Using RPBE in SIESTA 5.4.2, we will search for the pressure at which the lattice parameter a of TaNbAl4Ni2 (Cm) comes to 8.960 Å, allowing a deviation of 0.010 Å. You cannot pick any value you like here. Runs are possible at 0, 2.5, 5, 7.5 and 10 GPa, and at no other settings.

Our first try is at 0 GPa, and it gives 9.078 Å. So far the value is too high. Since pressure usually shortens the lattice parameters, the next setting should lie on the side this points to, so we try 2.5 GPa. It gives 9.014 Å. From the last two runs, a linear estimate puts the target at roughly 4.6 GPa. We take 5 GPa, the nearest available setting, and obtain 8.959 Å. That is within the tolerance of the target, so the search is finished.